Matching a required ionisation energy within a set of films with (010) faces

Which of 13 films with (010) faces reaches an ionisation energy of 5.891 eV within 0.060 eV? I address this with r2SCAN calculations in the unnamed code, one candidate after another. All structures were relaxed with PBE prior to the calculations reported here.

The band gap of each candidate is known from earlier calculations and is listed in the table below.

```
candidate        crystal structure                     film  band gap (eV)
GaIn2Sb2As(010)                 Cm                    9.0 Å          1.090
MgZn2O3(010)                     –  15 Å, Zn at the surface          2.015
Nb2Se3(010)                 P2_1/m                    5.2 Å          0.415
ScAlIn2N4(010)                  Cm                    8.6 Å          1.378
ScAlGaN3(010)                 C2/c                    4.6 Å          1.075
Ta2O5(010)                    Pmmn                   19.7 Å          1.548
GaIn5As6(010)                   Cm                   13.0 Å          0.781
GaIn3N4(010)                    Cm                    7.0 Å          0.871
AlGaInBSb4(010)                 Cm                   10.7 Å          0.736
Mg2ZnCdO4(010)                  Cm                    6.7 Å          2.185
Ga2InAs3(010)                 Imm2                   18.7 Å          0.779
Ge2Sn2C(010)                    Cm                    7.9 Å          0.211
Ag4GeCS6(010)                   Cm                    5.9 Å          1.010
```

In earlier results for films with (010) faces, candidates with a larger band gap mostly showed a higher ionisation energy. I choose the next candidate accordingly. For the first candidate, ScAlIn2N4(010), the calculation gives 5.000 eV. Too low. A crystal with a larger band gap comes next, namely Mg2ZnCdO4(010) at 2.185 eV, which gives 5.947 eV. This crystal is the one sought, as its value is close enough to 5.891 eV to meet the tolerance.